At what biaxial strain in the (11-20) plane does the mean nearest-neighbour distance of Li7NbO6 (R3) reach 1.9037 Å, to within 0.0009 Å? We answer this with calculations using r2SCAN in VASP. The runs are restricted to -1, 0, +1 and +2 %, and no other settings can be used.

We start at 0 %, which gives 1.9122 Å.

Our value is too high. It is known that stretching a crystal usually moves its atoms apart, so the search continues with -1 %. This gives 1.9034 Å. The target of 1.9037 Å is met within the tolerance, and the search ends here.